BP (zinc blende): shear modulus controlled by pressure

We sought the pressure at which the shear modulus of BP (zinc blende) reaches 173.5 GPa within 1.0 GPa, using PBEsol calculations in Quantum ESPRESSO 7.5. Calculations are available only at the following settings: 0, 5, 10 and 20 GPa.

The search started at 0 GPa with a result of 164.0 GPa. The first run used the extreme setting and returned a value that was too low. This left settings on a single side of it, of which 5 GPa was tried next. The result was 170.2 GPa. Drawing a straight line through the two most recent runs gives an estimate of about 7.7 GPa. The nearest setting available is 10 GPa, which yields 175.7 GPa. Between the neighbouring settings 5 GPa and 10 GPa, the computed values enclose the target of 173.5 GPa, yet both lie outside the tolerance. The best available result is therefore that of 10 GPa, 175.7 GPa. On linear interpolation, the target would be reached at approximately 8.0 GPa.